We look for a band gap of 1.6 eV, within 0.1 eV, among 12 crystals that contain sodium. Each candidate is calculated in turn with GLLB-SC in GPAW 26.7.0. Structural relaxation was done first, with LDA, and the calculations here were run on the resulting structures. Below, the candidates are listed with their known mean atomic masses.

\begin{tabular}{lrr}
\hline
candidate & structure & mean atomic mass (u) \\
\hline
NaNbO3 & cubic perovskite & 32.78 \\
NaAg2PS4 & I-42m & 49.74 \\
NaLiTaVO6 & R3 & 35.78 \\
NaNbO3 & P4/mbm & 32.78 \\
RbNaPb2Cl6 & P4/mmm & 73.56 \\
NaYF4 & R-3m & 31.31 \\
NaNbO3 & Pnma & 32.78 \\
Na4Br2O & I4/mmm & 38.25 \\
Na3ClO & Pm-3m & 24.08 \\
NaNbO3 & R3c & 32.78 \\
NaBiS2 & I4\_1/amd & 74.02 \\
NaTi2BiO6 & P4mm & 42.37 \\
\hline
\end{tabular}

Among crystals that contain sodium, a higher mean atomic mass has mostly gone with a smaller band gap in earlier results. The search uses this to pick candidates.

The search begins with NaNbO3 (Pnma), whose band gap is 4.5 eV. The result is too high. We move to a crystal with a higher mean atomic mass, NaAg2PS4 (49.74 u), which gives 3.3 eV. From the last two results, a straight line meets the target at a mean atomic mass of roughly 73.77 u. Among those left, RbNaPb2Cl6 is nearest with 73.56 u, and its result is 2.9 eV. Above the target. Next is NaBiS2, with a mean atomic mass of 74.02 u, which is higher. The calculation gives 1.6 eV. So this crystal meets the target 1.6 eV, and no further candidates need to be checked.